# Control of band gap in YAl4GaN6 (Cm) by biaxial strain in the (001) plane

Problem: determine the biaxial strain in the (001) plane that gives YAl4GaN6 (Cm) a band gap of 2.71 eV ± 0.01 eV. Method: PBE, as run in Quantum ESPRESSO. The setting can take only the values -0.5, 0, +0.5 and +1 %, and each run uses one of these.

We begin at 0 %, which yields 2.76 eV. This is too high. One run does not show which direction to take, so a second run is made at +0.5 %, giving 2.72 eV. This agrees with the target of 2.71 eV to within the tolerance, which ends the search after two runs.